## Locating a desired minimum direct gap among crystals that contain germanium

Calculations with PBE+D3(BJ) in CP2K, performed for one candidate at a time, were used to find which of 11 crystals that contain germanium has a minimum direct gap of 0.508 eV, within 0.100 eV.

The mean nearest-neighbour distance of each candidate, known from earlier calculations, is listed in the following table.

| candidate | mean nearest-neighbour distance (Å) |
|---|---|
| GeSnO4 (I-4m2) | 1.948 |
| SiGeO4 (I4_1md) | 1.796 |
| GeO2 (I-4m2) | 1.768 |
| Rb3LiGe4 (Pnma) | 2.962 |
| GeO2 (Ima2) | 1.762 |
| ZnAg2GeS4 (I-4) | 2.330 |
| Cs3LiGe4 (Pnma) | 3.018 |
| GeSnS4 (P2/m) | 2.472 |
| Ag2HgGeS4 (I-4) | 2.362 |
| Ba3Ge2 (P4_32_12) | 3.116 |
| SiGeN2 (R3m) | 1.818 |

Earlier results for crystals that contain germanium show that those with a larger mean nearest-neighbour distance mostly have a smaller minimum direct gap, and this trend guided the choice of candidates.

1. The first candidate, ZnAg2GeS4, gives a minimum direct gap of 0.930 eV.
2. Next, GeSnS4 was chosen for its larger mean nearest-neighbour distance of 2.472 Å, since the previous value was too high. It yields 0.941 eV.
3. Moving away from the target, the result of GeSnS4 shows that the mean nearest-neighbour distance is not the only relevant factor. We continued with further candidates. With the value above the target, we turned to Rb3LiGe4, whose mean nearest-neighbour distance is larger at 2.962 Å, giving 0.948 eV.
4. For Rb3LiGe4, the value departs from the target despite the rule of thumb, showing that the mean nearest-neighbour distance is not all that matters. We proceeded with the search. Being too high, the value calls for a larger mean nearest-neighbour distance. For Ba3Ge2, with 3.116 Å, the result is 0.427 eV.

The search among crystals stopped here, with the sought crystal identified after four runs.